### Screening crystals that contain gallium for a target band gap

Among 11 crystals that contain gallium, one with a band gap of 2.536 eV, within 0.060 eV, is sought. Calculations with PBE0@PBE in GPAW 26.7.0 are run one candidate at a time. These calculations start from structures relaxed with a different method, rev-vdW-DF2.

For each candidate, the known mean atomic mass is shown in the table.

```
candidate	mean atomic mass (u)
Ga2PCl (R3m)	51
Ga2PBr (R3m)	63
GaN (P6_3/mmc)	42
GaTe (P6_3/mmc)	99
Ga2AsBr (R3m)	74
GaN (Fmm2)	42
Ga2PCl (P-6m2)	51
Ga2BiBr (R3m)	107
GaSe (P6_3/mmc)	74
GaN (P-6m2)	42
GaS (P6_3/mmc)	51
```

Earlier results for crystals that contain gallium show a trend. Those with a higher mean atomic mass mostly have a smaller band gap. We use this to guide the choice. First, GaS is calculated. The result is 2.949 eV. The value exceeds the target. Ga2PBr, whose mean atomic mass is higher at 63 u, is calculated next. It gives 2.528 eV. This crystal is the one we looked for. The search ends here.